## Adjusting biaxial strain in the (001) plane to reach a set volume per atom for Sc2SiGeO7 (Cm)

At which biaxial strain in the (001) plane does the volume per atom of Sc2SiGeO7 (Cm) reach 12.33 Å³, within 0.02 Å³? This is answered with rigid-ion Morse calculations in LAMMPS. The accessible settings are limited to -1.6, -0.8, 0, +0.8 and +1.6 %, and no intermediate values can be run.

The first run, at 0 %, gives 12.13 Å³. At this stage the value is too low. Given that stretching a crystal usually gives it more volume, +0.8 % is the setting to try next, and it gives 12.24 Å³. A straight line through the last two runs reaches the target at about +1.45 %. The nearest available setting is +1.6 %, which gives 12.34 Å³. The search is complete, since this value is within the tolerance.